Selecting one of the films that contain titanium by its band gap

Among 9 films that contain titanium, one was sought whose band gap came to 2.55 eV, to within 0.10 eV. The candidates were calculated one by one with r2SCAN, using VASP.

The mean nearest-neighbour distance of each candidate was known from earlier calculations and is listed in the following table.

\begin{tabular}{lrrr}
\hline
candidate & crystal structure & film & mean nearest-neighbour distance (Å) \\
\hline
Ti2N2O(010) & Cc & 10.2 Å & 1.882 \\
LaTi2TaO8(100) & I-4m2 & 10.6 Å & 1.870 \\
TiAl2(001) & I4\_1/amd & 18.1 Å & 2.724 \\
TiMoC2(10-10) & R-3m & 5.3 Å & 1.979 \\
TiSnS4(110) & Imma & 7.5 Å & 2.389 \\
TiSiO4(010) & Pmc2\_1 & 15.3 Å & 1.653 \\
HfTiC(010) & Cmmm & 11.5 Å & 2.168 \\
Ti2SiGe(100) & Pmn2\_1 & 9.2 Å & 2.494 \\
CdTiO3(10-11) & R-3 & 4.3 Å & 1.885 \\
\hline
\end{tabular}

Previous results had indicated that, among films that contain titanium, a larger mean nearest-neighbour distance usually meant a smaller band gap, and candidates were chosen with this in view.

The first crystal calculated was TiMoC2(10-10). Its band gap came out at 0.00 eV.

The value lay below the target. The next candidate therefore had a smaller mean nearest-neighbour distance: TiSiO4(010), with 1.653 Å, which gave 3.54 eV.

By a linear estimate through the last two results, the target lay at a mean nearest-neighbour distance of about 1.744 Å. Of those not yet calculated, LaTi2TaO8(100), at 1.870 Å, came closest. It gave 3.13 eV.

Since the result was too high, the search moved to CdTiO3(10-11), a crystal with a larger mean nearest-neighbour distance of 1.885 Å. Its value was 2.73 eV.

After four runs, the search was brought to a close with no crystal found. The results gathered up to that point, read according to the guiding rule, placed the mean nearest-neighbour distance of the sought crystal between 1.885 Å and 1.979 Å. No remaining candidate had a value in that interval, and the closest result had been 2.73 eV for CdTiO3(10-11).